For 8 crystals that contain palladium, a maximum atomic spin moment of 2.2 μB is sought, within 0.1 μB. One candidate at a time is calculated, using BLYP in VASP. Relaxation of the structures was done beforehand, with PBEsol. Earlier calculations give the following values of density of states near the Fermi level for the candidates.

```
candidate	structure	DOS within 0.2 eV of the Fermi level (states/eV per atom)
MnFeNi3Pd3	Pmmm	0.7
FeCoNiPd	Pmmm	0.7
FeCoPdIr	Pmmm	1.1
FeCoAuPd	Pmmm	0.9
Mn2PdPt	Pmmm	0.6
MnFeCoPd	Pmmm	1.6
MnFeNi5Pd	Pmm2	0.7
FeCoCuPd	Pmmm	0.8
```

Earlier results for crystals that contain palladium show that those with a higher density of states near the Fermi level mostly have a smaller maximum atomic spin moment. This is used to guide the choice.

First, FeCoPdIr is calculated. The result is 2.7 μB.

The result is too high. A higher density of states near the Fermi level is therefore sought. MnFeCoPd is chosen (1.6 states/eV per atom), and it gives 2.2 μB.

With this crystal, the search is complete after two runs.